The aim is the biaxial strain in the (001) plane at which the volume per atom of Al2AsP (Cm) comes to 21.814 Å³, within 0.050 Å³. The runs use GFN1-xTB in tblite. Calculations are available only at -1.6, -0.8, 0, +0.8 and +1.6 %.

Run one, at 0 %: 21.436 Å³. The current value is too low, and stretching a crystal usually gives it more volume. This points to +1.6 % as the next setting. It gives 21.915 Å³. The target sits between the runs at 0 % and +1.6 %. The run at +0.8 % in between gives 21.675 Å³. The settings +0.8 % and +1.6 % are neighbours, and the target of 21.814 Å³ falls between their results. Neither is within tolerance. The best available is +1.6 %, with 21.915 Å³. Interpolation between the two suggests about +1.26 %.